The question here is at which share of Ge replaced by C the lattice parameter b of Si4Ge3Sn (P3m1) reaches 3.986 Å, within 0.040 Å. We answer it with MACE-MPA-0 calculations in MACE. Runs can be done at 0, 33.3, 66.7, 83.3 and 100 %, but not at any setting in between or beyond.

A first calculation at 100 % yields 3.288 Å.
Starting at one end of the range gave a value below what we want. From here the search can only go one way, so we try 83.3 %. The result is 3.444 Å.
A linear estimate from the last two runs points to about 25 %. We use 33.3 %, the nearest setting we can run, and obtain 3.759 Å.
The direction was right, but the step fell short. Continuing to 0 % gives 3.996 Å.
This lies within the tolerance, and we stop here after four runs.